Which pressure gives C (R-3m) a lattice parameter c of 19.076 Å, within 0.080 Å? This is determined with LDA in VASP. Runs are possible only at the following settings: 0, 1, 2, 3 and 4 GPa.

At 1 GPa the result is 20.100 Å. So far the result is too high, and because pressure usually shortens the lattice parameters, the search moves to 3 GPa: 19.332 Å. By a straight line through the last two runs, the target lies near 3.7 GPa. At 4 GPa, the nearest available setting, the result is 19.052 Å. That is close enough to the target, so the search stops here.